Selecting from crystals of two elements by maximum atomic spin moment

Calculations with LDA in SIESTA are used to find which of 13 crystals of two elements has a maximum atomic spin moment of 2.52 μB to within 0.08 μB, treating one candidate at a time. All calculations used structures that had previously been relaxed with PBEsol. The density of states near the Fermi level of each candidate is known from earlier calculations and is listed below.

| candidate | structure | DOS within 0.2 eV of the Fermi level (states/eV per atom) |
|---|---|---|
| CoPd3 | P4/mmm | 1.626 |
| Co3Pd | Cmmm | 1.186 |
| NiPd | CsCl type | 1.690 |
| Co2Ir | P-3m1 | 1.004 |
| MnFe2 | Fmmm | 1.208 |
| FeNi | I4_1/amd | 1.054 |
| CuRh2 | I4/mcm | 2.207 |
| Ni3Au | Cu3Au type | 1.726 |
| Co2Cu | I4/mcm | 1.164 |
| VPd3 | Cu3Au type | 1.132 |
| FePt | P4/mmm | 0.664 |
| CrFe3 | R-3m | 1.157 |
| Ni3Pd | Pmmn | 1.939 |

Among crystals of two elements, earlier results indicate that a higher density of states near the Fermi level mostly goes with a smaller maximum atomic spin moment. The search uses this as a guide. The first calculation concerns NiPd. Its maximum atomic spin moment comes out at 0.55 μB. Since the value falls short of the target, the next candidate should have a lower density of states near the Fermi level. The calculation for FePt, whose density of states near the Fermi level is 0.664 states/eV per atom, gives 2.82 μB. This is above the target, so a crystal with a higher density of states near the Fermi level is taken next. The choice is FeNi, whose density of states near the Fermi level is 1.054 states/eV per atom, and it gives 2.53 μB. This crystal is therefore the one sought, and the search ends here.